In this section I look among 10 films with (10-10) faces for one whose electron affinity is 2.922 eV, to within 0.060 eV. Each candidate was calculated in turn with r2SCAN, using VASP.

The following table summarises the band gap of each candidate, taken from calculations carried out earlier.

```json
[
  {"candidate": "Mg3Zn2CdO6(10-10)", "crystal structure": "P31m", "film": "10.0 Å", "band gap (eV)": 2.23},
  {"candidate": "CsCdBr3(10-10)", "crystal structure": "P6_3/mmc", "film": "19.8 Å", "band gap (eV)": 3.66},
  {"candidate": "InAs(10-10)", "crystal structure": "wurtzite", "film": "7.4 Å", "band gap (eV)": 1.12},
  {"candidate": "MgTe(10-10)", "crystal structure": "wurtzite", "film": "15.8 Å", "band gap (eV)": 3.06},
  {"candidate": "MgZnSe2(10-10)", "crystal structure": "R-3m", "film": "7.7 Å", "band gap (eV)": 0.76},
  {"candidate": "GaSb(10-10)", "crystal structure": "wurtzite", "film": "14.9 Å", "band gap (eV)": 0.64},
  {"candidate": "H4NF(10-10)", "crystal structure": "P6_3mc", "film": "3.8 Å", "band gap (eV)": 6.48},
  {"candidate": "AlInO3(10-10)", "crystal structure": "P6_3/mmc", "film": "11.4 Å", "band gap (eV)": 1.84},
  {"candidate": "AlGa5N6(10-10)", "crystal structure": "P31m", "film": "14.3 Å", "band gap (eV)": 2.48},
  {"candidate": "InSb(10-10)", "crystal structure": "wurtzite", "film": "4.0 Å", "band gap (eV)": 1.41}
]
```

In earlier results for films with (10-10) faces, the band gap and the electron affinity have mostly moved in opposite directions, a larger band gap going with a smaller electron affinity. I follow this trend in picking the next candidate. A first calculation, for AlGa5N6(10-10), gives 3.627 eV. Since the value exceeds the target, the next candidate should have a larger band gap. I chose CsCdBr3(10-10) (3.66 eV) and obtained 2.427 eV. The straight line through the previous two points meets the target at a band gap near 3.17 eV. I chose MgTe(10-10), at 3.06 eV, as the nearest remaining candidate and found 3.015 eV. The search therefore ends without a match. Taken together with the rule I followed in choosing candidates, the results so far place the wanted crystal at a band gap between 3.06 eV and 3.66 eV, yet none of the candidates I have not tried falls in that interval. The nearest result came from MgTe(10-10), at 3.015 eV.